Here 11 crystals that contain rubidium are searched for a formation energy of -2.6835 eV/atom, within 0.1000 eV/atom. PBEsol runs in CP2K take them one after another. Earlier calculations give the mean nearest-neighbour distance of each candidate:

| candidate | structure | mean nearest-neighbour distance (Å) |
|---|---|---|
| CsRbAl2Cl6 | F-43m | 2.66 |
| Rb5Sr2Bi3 | I4/mmm | 3.70 |
| RbHf2InO6 | P4/mmm | 2.15 |
| RbK2BiI6 | Fm-3m | 3.40 |
| RbHf2AlO6 | P4/mmm | 2.02 |
| RbTl2BiI6 | Fm-3m | 3.37 |
| Cs3RbAu7Sn2 | R3m | 2.97 |
| Rb3AgCl4 | Pm-3m | 3.16 |
| RbHf2GaO6 | P4/mmm | 2.07 |
| RbLiGe2 | Imm2 | 2.72 |
| RbK3Se2 | P6/mmm | 3.43 |

In earlier results on crystals that contain rubidium, mean nearest-neighbour distances and formation energies mostly rise together: a larger mean nearest-neighbour distance, a higher formation energy. That guides the choice.

The first candidate is RbTl2BiI6. Its formation energy comes out as -0.7088 eV/atom. The last result is above the target, so the search moves to a smaller mean nearest-neighbour distance. RbHf2InO6, with 2.15 Å, gives -2.6292 eV/atom. That matches -2.6835 eV/atom within the tolerance, so this is the crystal.